The aim is to find, by calculation with PBE in VASP 6.6.1, the share of As replaced by P for which the bulk modulus of InAs (zinc blende) equals 60.01 GPa within 0.60 GPa. Calculations are available at 0, 25, 50, 75 and 100 % and at no other settings.

At 75 %, the starting point, the result is 56.75 GPa. With only one value, and that one below the target, the direction of the next step is not yet known. A run at 25 % is therefore added, giving 50.98 GPa.

That step moved the value away from the target. The search therefore turns to the other side, to 100 %, which gives 59.72 GPa. The target of 60.01 GPa is thereby met within the tolerance, after three runs in all.